Locating the share of Ge replaced by Ti at which Ge2N2O (Cmc2_1) attains a target Young's modulus

The aim is to find the share of Ge replaced by Ti that brings the Young's modulus of Ge2N2O (Cmc2_1) to 114.6 GPa with a tolerance of 2.0 GPa. Calculations are carried out at the HSE06 level in the unnamed plane-wave code. The search is restricted to the discrete settings 25, 50, 75 and 100 %.

The search begins at 75 %, where the value is 97.6 GPa.
The value is too low. Since one run alone does not show which way to proceed, a further run is made at 50 %, which yields 114.8 GPa.
The target is reproduced within the tolerance, and the search terminates at this point.